Our goal here: a volume per atom of 29.109 Å³ for Cd3HgSe4 (Pm), within 0.200 Å³, by choosing the right share of Se replaced by S. All runs are done with PBE in VASP 6.6.1. The available settings are 0, 25, 50, 75 and 100 %. Nothing in between can be computed.

We start at 0 % and get 30.095 Å³. The first run, at the outermost setting, gave a value that is too high. With that, the search can only move in one direction. Next comes 25 %, with a result of 29.103 Å³. That falls within the tolerance, so the search is finished. For the record, interpolation between runs gives about 24.8 % for exactly 29.109 Å³.